## Finding the strain along [11-20] under uniaxial stress that gives CsRbHfF6 (P3m1) a chosen mean nearest-neighbour distance

At which strain along [11-20] under uniaxial stress does the mean nearest-neighbour distance of CsRbHfF6 (P3m1) reach 2.2322 Å, within 0.0006 Å? We answer this with PBE calculations in CP2K. The setting must come from the list 0, +1, +2 and +3 %, as these are the only values at which a run is possible.

We start the search at +1 %, which gives 2.2397 Å. Too high a value and only one run leave the direction open. A second calculation at 0 % returns 2.2437 Å. A straight line through the two latest runs meets the target near +2.9 %. The closest setting on offer is +3 %. It returns 2.2321 Å. Here the result reaches the target of 2.2322 Å within the tolerance, and the search ends.